## Which pressure brings the change in volume per atom of CuAg2Sn (Pmm2) to a set value?

We look for the pressure that brings the change in volume per atom of CuAg2Sn (Pmm2) to -4.914 %, with a tolerance of 0.500 %. Each run uses PET-MAD-S 1.6 in UPET 0.3.1. For this task, you pick your runs from 5, 10, 15 and 20 GPa and from nothing else.

You start at 15 GPa and obtain -11.412 %.

This lies too low. To learn which way the value moves, a second run at 10 GPa follows, giving -8.476 %.

A straight line through the two latest points meets the target at roughly 3.9 GPa. At 5 GPa, the nearest setting, the result is -4.808 %.

This lies within the tolerance, so the search stops.